At which pressure the lattice parameter b of Ge2CO6 (C222) comes to 8.545 Å, within 0.006 Å, is settled here by calculations with PBE in Quantum ESPRESSO. Only the settings 0, 2.5, 5 and 7.5 GPa were available for the runs.

Starting at 0 GPa, the calculation gives 8.590 Å. It is known that pressure usually shortens the lattice parameters. With the present value too high, the next run therefore uses 2.5 GPa, which yields 8.548 Å. The tolerance is satisfied at this point, which concludes the search.